The target is a Fermi velocity of 6.16 ×10⁵ m/s for MoN (WC type), to within 0.01 ×10⁵ m/s. The setting varied is biaxial strain in the (10-10) plane, and each run uses PBE in VASP. The data cover the settings -3, -2, -1 and 0 % and no others.

The search begins at −3 %, with a result of 6.28 ×10⁵ m/s. Too high a value at the very first setting, which lies at one end of the range, leaves settings on one side only. Of these, −1 % is tried next and gives 6.23 ×10⁵ m/s.

The last step went the right way but not far enough, so the next run goes further, to 0 %. It gives 6.16 ×10⁵ m/s. Here the result is close enough to 6.16 ×10⁵ m/s to fall within the tolerance, which ends the search.